Target: lattice parameter b of ZnSe3N (C2/m) equal to 10.10 Å within 0.01 Å, varying pressure. Method PBE+D3(BJ), code CP2K. Only 0, 1.5, 3 and 4.5 GPa can be run, and nothing in between.

I began at 0 GPa and got 10.26 Å. Current result: too high. Pressure usually shortens the lattice parameters, so the correction points one way, and 3 GPa is the next run. It gives 10.10 Å. That is within the tolerance of the target, so the search stops here after two runs.